# The biaxial strain in the (001) plane required for a target in-plane stress of Al6PtIr2 (Pmmm)

The task is to find the biaxial strain in the (001) plane at which Al6PtIr2 (Pmmm) has an in-plane stress of −1.9 GPa, within 0.4 GPa, using PBEsol in VASP 6.6.1. Calculations are available only at the following settings: -1, -0.5, +0.5 and +1 %.

The first run, at +1 %, gives 3.5 GPa. The value so far is too high. Since more stretching needs more tensile stress, the next run uses −0.5 %, which gives −1.9 GPa. The value falls inside the tolerance around the target, −1.9 GPa, and the search ends.